### Finding the biaxial strain in the (0001) plane at which RbKAl2Ge2O8 (P3) reaches the wanted band gap

At what biaxial strain in the (0001) plane does RbKAl2Ge2O8 (P3) reach a band gap of 3.458 eV, to within 0.010 eV? I run PBEsol calculations in VASP to answer that. I can run the calculations at 0, +1, +2 and +3 % and at no other settings.

The first run, at 0 %, gives 3.667 eV. The first run was made at an extreme of the available settings, and the value obtained was too high. Only the settings on one side therefore remain, and +1 % is taken next. It gives 3.601 eV. Drawing a straight line through the last two results, I expect the target near +3.2 %. I run the nearest available setting, +3 %, and get 3.460 eV. This meets the target 3.458 eV within the tolerance, so no further runs are needed.